### Which of the crystals that contain tellurium has the elastic constant C11 we are after?

Which of 11 crystals that contain tellurium has an elastic constant C11 of 89.08 GPa, within 1.00 GPa? To find out, we calculate the elastic constant C11 with MACE-MPA-0 in MACE, one candidate at a time.

The volume per atom of every candidate is known from previous calculations. Here they are:

```
candidate,structure,volume per atom (Å³)
Zn2TeSe,P3m1,26.71
ScBiTeO2,I4mm,18.57
Sn5Te2Se3,R-3m,29.56
Zn2AlCuTe4,I-42m,29.13
Mg4As2Te,P4/mmm,25.34
Mg6TeSe4S,P3m1,27.60
Sc6VTe2,P-62m,22.45
Mn3CdTe4,P-3m1,25.82
RbBiTe2,P6_3/mmc,40.00
ZnPbTe2,R-3m,29.19
CdPb3Te4,R-3m,33.59
```

Past results for crystals that contain tellurium point the way, since a larger volume per atom in these crystals has mostly come with a lower elastic constant C11.

Our first calculation, for RbBiTe2, gives 36.91 GPa. The value lies below the target. A crystal with a smaller volume per atom should help, so Mg6TeSe4S (27.60 Å³) is next, giving 69.38 GPa. Drawing a straight line through the last two points suggests a volume per atom of roughly 20.08 Å³. The nearest remaining candidate is ScBiTeO2 (18.57 Å³), which gives 132.41 GPa. The linear estimate from the last two results is a volume per atom of about 24.78 Å³. That makes Mg4As2Te, with 25.34 Å³, the nearest remaining match, and it gives 86.00 GPa. Since the value falls short, we look for a smaller volume per atom and choose Sc6VTe2, with 22.45 Å³. Its result is 89.01 GPa. This crystal fits the target of 89.08 GPa, and the search ends here.